# Which pressure gives Zr4HfO10 (Immm) the wanted lattice parameter a

Target: a lattice parameter a of 3.537 Å, within 0.005 Å, for Zr4HfO10 (Immm). Setting varied: pressure. Method: PBEsol in the unnamed code. Calculations are available only at 0, 3, 6 and 12 GPa.

The search starts at 12 GPa, which gives 3.527 Å. So far the result is too low. Because pressure usually shortens the lattice parameters, the search moves to 3 GPa. The result there is 3.564 Å.

The results at 3 GPa and 12 GPa bracket the target. A run at 6 GPa gives 3.551 Å. The search ends without a match. The neighbouring settings 6 GPa and 12 GPa give results on either side of 3.537 Å, both outside the tolerance. 12 GPa comes closest, with 3.527 Å. Linear interpolation puts the target at about 9.5 GPa.